### Matching a wanted elastic constant C11 across crystals of two elements

Which of 12 crystals of two elements has an elastic constant C11 of 342.62 GPa, within 20.00 GPa? We calculate the elastic constant C11 for one candidate at a time, with RPBE in VASP.

The table below shows the formation energy for each candidate, taken from earlier calculations.

```
candidate    structure  formation energy (eV/atom)
PbTe         rock salt                       -0.43
ScN          rock salt                       -1.74
HfN          rock salt                       -1.56
LiGa2         fluorite                       -0.02
SnO2            rutile                       -1.50
SiC        zinc blende                       -0.27
NbN          rock salt                       -0.82
ZrN          rock salt                       -1.58
AlP        zinc blende                       -0.63
CrN          rock salt                       -0.23
AlCo         CsCl type                       -0.58
GeTe         rock salt                       -0.05
```

The choice follows a trend from earlier results for crystals of two elements: a higher formation energy mostly comes with a lower elastic constant C11.

First we calculate SnO2. We get 192.62 GPa.

We need a higher value, so we move to a lower formation energy. ScN has -1.74 eV/atom and gives 354.81 GPa.

So this crystal is the one we want. The search ends.